## Si (Ia-3) and pressure: a step-by-step search for a wanted maximum zone-centre phonon frequency without LO shift

This search asks which pressure gives Si (Ia-3) a maximum zone-centre phonon frequency without LO shift of 455.98 cm⁻¹, with a tolerance of 2.00 cm⁻¹. The answer comes from a series of calculations with PBE in ABINIT 10.8.3. Only 0, 1.5, 3 and 4.5 GPa are available as settings for the runs, and any answer must be chosen from among them.

The first run is made at 0 GPa and gives a value of 437.72 cm⁻¹. Since the first run sat at the edge of the available settings and its value was too low, all remaining candidates lie on one side. Of these, 1.5 GPa comes next, and it gives 454.90 cm⁻¹. That result is close enough to the target, 455.98 cm⁻¹, and the search ends after two runs.